## Worked example: the strain along [110] under uniaxial stress at which SiO2 (I-42d) reaches a given minimum direct gap

At what strain along [110] under uniaxial stress does the minimum direct gap of SiO2 (I-42d) reach 5.787 eV, to within 0.005 eV? We answer this with calculations using PBEsol in the unnamed code. Only the settings 0, +1, +2 and +3 % can be computed. Intermediate values are not available.

We begin at 0 % and obtain 5.814 eV. The opening run, at an extreme setting, gave too high a value. That leaves settings on a single side. Next is +2 %, with a result of 5.752 eV. From a linear estimate, about +0.9 % should hit the target. The closest available setting is +1 %, and its result is 5.784 eV. That result is close enough to the target of 5.787 eV, and the search ends after three runs.